In this exercise we ask at which share of S replaced by Se the lattice parameter a of MoTeS (single layer) reaches 3.39 Å, within 0.01 Å. We answer it with Stillinger-Weber calculations in LAMMPS 22 Jul 2025. The available settings are limited to 0, 33.3, 66.7 and 100 %.

We start at 100 %. The result is 3.44 Å. We began at one end of the range and got a value above the target. The search can only continue in one direction now. Trying 33.3 % gives 3.39 Å. The run at 33.3 % gives 3.39 Å, which meets the target of 3.39 Å. In all, the search needed two runs.